We search for the share of Se replaced by S at which the lattice parameter b of Ni3Se4 (C2/m) reaches 3.6159 Å within 0.0050 Å, using PET-OMAD-S calculations in UPET. The available settings are limited to 0, 6.25, 12.5 and 25 %.

At 12.5 %, the first calculation yields 3.5640 Å. This is too low, and a single run does not show which way to go, so we add a run at 25 %. It gives 3.5139 Å.

We switch to the opposite side with a run at 6.25 %, because the last step moves away from the target. The result is 3.5899 Å. The direction is right but the step too small, so the next run uses 0 % and gives 3.6149 Å. The result meets the target of 3.6159 Å within the tolerance, so the search stops after four runs.

The table that follows gives each run described above, in chronological order.

| share replaced (%) | b (Å) |
|---|---|
| 12.5 | 3.5640 |
| 25 | 3.5139 |
| 6.25 | 3.5899 |
| 0 | 3.6149 |